**Selecting a crystal by elastic constant C11 from among crystals that contain hafnium**

Among 12 crystals that contain hafnium, we look for one whose elastic constant C11 lies within 10.00 GPa of 124.66 GPa. The calculations use MACE 0.3.16 at the MACE-MPA-0+D3(BJ) level, one candidate at a time.

Earlier calculations give the following values of mean nearest-neighbour distance for the candidates.

| candidate | structure | mean nearest-neighbour distance (Å) |
|---|---|---|
| Hf3Si3N8 | P-6 | 1.8198 |
| HfO2 | fluorite | 2.1858 |
| HfAl2PbO6 | P4/mmm | 1.9901 |
| ZrHfGe2O8 | I-4m2 | 1.8182 |
| HfTiPb2O6 | P4/mmm | 2.1527 |
| HfSeS | P3m1 | 2.5738 |
| HfTiPb2O6 | P4mm | 2.0605 |
| Zr2HfSiO8 | I-4 | 1.8887 |
| Hf2Se3S | P-3m1 | 2.6204 |
| ZrHfSiGeO8 | I-4 | 1.7973 |
| HfGeO4 | P-42_1m | 1.9363 |
| Zr2Hf3S10 | P-3m1 | 2.5461 |

The search draws on a trend seen in earlier results for crystals that contain hafnium, where a larger mean nearest-neighbour distance mostly comes with a lower elastic constant C11.

First, HfO2 is calculated, giving 600.21 GPa. The result lies above the target. We therefore move to a larger mean nearest-neighbour distance and try Hf2Se3S (2.6204 Å), which gives 124.24 GPa. This crystal meets the target of 124.66 GPa, which concludes the search after two runs.